**Candidates among point defects in crystals that contain tungsten for a required substitution energy**

A substitution energy of -2.457 eV, to within 0.300 eV, is sought among 17 point defects in crystals that contain tungsten. One candidate at a time is calculated with PET-MAD-S 1.6 in UPET 0.3.1.

The table below lists the candidates together with their change in volume per atom, as obtained in earlier calculations.

| candidate | crystal structure | defect | change in volume (%) |
|---|---|---|---|
| NbW2CN2 | P-6m2 | Ta-doped, −2.4% biaxial strain in the (0001) plane, cell of 24 atoms | 0.1 |
| WB3 | R-3m | P-doped, cell of 32 atoms | 2.7 |
| WMo7 | Im-3m | Au-doped, cell of 32 atoms | 0.0 |
| WO3 | Im-3 | Mo-doped, cell of 32 atoms | 3.0 |
| WSi2C3 | P3m1 | As-doped, cell of 48 atoms | 2.8 |
| W2C | P-31m | Cl-doped, cell of 27 atoms | 4.2 |
| TaWMoN3 | P3m1 | V-doped, cell of 24 atoms | -1.2 |
| AlOs2W | Heusler | Pb-doped, cell of 32 atoms | 2.1 |
| WMoO6 | Cmcm | V-doped, cell of 32 atoms | -0.5 |
| HfWO4 | Cmmm | V-doped, cell of 24 atoms | -1.4 |
| WN | WC type | Zr-doped, cell of 36 atoms | 1.1 |
| Na3WN3 | Cc | Ca-doped, cell of 28 atoms | 2.1 |
| Ir3W | P6_3/mmc | Cu-doped, cell of 24 atoms | -0.4 |
| Ti2Al9W | P4/mmm | Ga-doped, cell of 24 atoms | -0.1 |
| Ta2NbWMo2 | Cmm2 | Hf-doped, cell of 24 atoms | 0.6 |
| W2MoSi4Ge2 | Fmm2 | Ti-doped, cell of 27 atoms | 0.2 |
| Zr2W2C3 | R3m | B-doped, cell of 28 atoms | 0.6 |

The choice is guided by earlier results for point defects in crystals that contain tungsten, in which the substitution energy is mostly higher where the change in volume per atom is larger. Starting with Ta-doped NbW2CN2, the result is -1.644 eV. Since the result is too high, a smaller change in volume per atom is required. The candidate Cu-doped Ir3W (-0.4 %) gives 1.028 eV. The result for Cu-doped Ir3W moved away from the target, contrary to the rule of thumb, so the change in volume per atom is evidently not the only factor. The search is continued. Since the result is too high, a smaller change in volume per atom is required. The candidate V-doped HfWO4 (-1.4 %) gives -2.623 eV. The target, -2.457 eV, is met by this crystal, which is therefore the one sought.